### Screening crystals that contain antimony for a crystal with a given density

Among 14 crystals that contain antimony, we look for a density of 5.8 g/cm³, within 0.1 g/cm³, by computing one candidate at a time with PET-MAD-S 1.6 in UPET.

We list the known mean atomic mass of the candidates below.

```
candidate,mean atomic mass (u)
AlSbP2Br2 (P2/m),61.75
Al3Ga2Sb2As3 (R3m),68.87
Hg2GeSnSb3P (P1),123.60
GeSb2Te2Se2 (Imm2),104.18
Al4GaSbAs4 (R3m),59.91
Ca2Li2SbAs (Pmm2),48.45
Al3SbAs2 (Cmc2_1),58.76
In3SbP2 (P3m1),88.03
SiSb (P6/mmm),74.92
BeAgSb (P6_3mc),79.55
InBSbN (Pmm2),65.35
AlGaIn4Sb4As2 (Cm),99.41
AlB2Sb3 (P3m1),68.98
Al5GaSb6 (Pmm2),77.93
```

For crystals that contain antimony, a higher mean atomic mass mostly goes with a higher density in earlier results. We use this trend to choose the next candidate.

AlGaIn4Sb4As2 comes first, with a calculated density of 5.4 g/cm³. Since the result is too low, the next candidate has a higher mean atomic mass. GeSb2Te2Se2 (104.18 u) gives 5.7 g/cm³. The value matches the target of 5.8 g/cm³ within the tolerance, so this crystal ends the search after two runs.